Target band gap for Sn2SeS3 (P3m1) through adjustment of the biaxial strain in the (0001) plane

Using LDA in FLEUR, we look for the biaxial strain in the (0001) plane at which the band gap of Sn2SeS3 (P3m1) equals 0.470 eV to within 0.008 eV. Before these calculations, the structures were relaxed with a different method, PBE+D3(BJ). Keep in mind that calculations can be run only at -1, -0.5, 0, +0.5 and +1 %, so the answer has to be one of these settings.

At 0 %, the first calculation gives 0.455 eV. Too low so far. We need a second point to see the trend, and a run at -0.5 % gives 0.412 eV.

That step moved away from the target. The next run is at +1 %, on the other side, and gives 0.539 eV. The target is now bracketed by 0 % and +1 %. A run at +0.5 %, in between, gives 0.497 eV. This search finds no suitable setting. The results for 0 % and +0.5 % lie on opposite sides of 0.470 eV, and neither is within the tolerance. The nearer is 0 %, at 0.455 eV. If the result changes linearly between them, the target corresponds to about +0.18 %.